Which of 10 crystals that contain arsenic has a density of 5.911 g/cm³, within 0.200 g/cm³? To find out, we calculate the density with LDA in SIESTA, one candidate at a time. Here is the known mean atomic mass for each candidate:

| candidate | structure | mean atomic mass (u) |
|---|---|---|
| BAs | P6_3/mmc | 43 |
| Ga3InAsN3 | P3m1 | 55 |
| AlInAs2 | P-4m2 | 73 |
| In5Sb4As | R3m | 114 |
| Ga3AsN2 | I-4m2 | 52 |
| BiAs | R3m | 142 |
| Al4In4Sb5As3 | P3m1 | 88 |
| GaInAsN | P3m1 | 68 |
| Li4NiPdAs4 | C2/m | 49 |
| TaAsI | P3m1 | 128 |

The choice is guided by a pattern seen earlier in crystals that contain arsenic. Those whose mean atomic mass is higher mostly have a higher density.

Li4NiPdAs4 goes first, and its density comes out at 4.939 g/cm³.

That falls short of the target, which points to a higher mean atomic mass. The choice is AlInAs2, with a mean atomic mass of 73 u, and it comes out at 4.827 g/cm³.

So AlInAs2 went the wrong way. The rule of thumb does not always hold, and the mean atomic mass is only part of the picture. Since the value falls short, we look for a higher mean atomic mass and choose Al4In4Sb5As3, with 88 u. Its result is 5.016 g/cm³.

The result is below the target, so we turn to a crystal with a higher mean atomic mass, namely In5Sb4As (114 u), which gives 5.764 g/cm³.

That matches the target of 5.911 g/cm³, so this crystal is the one the search was after.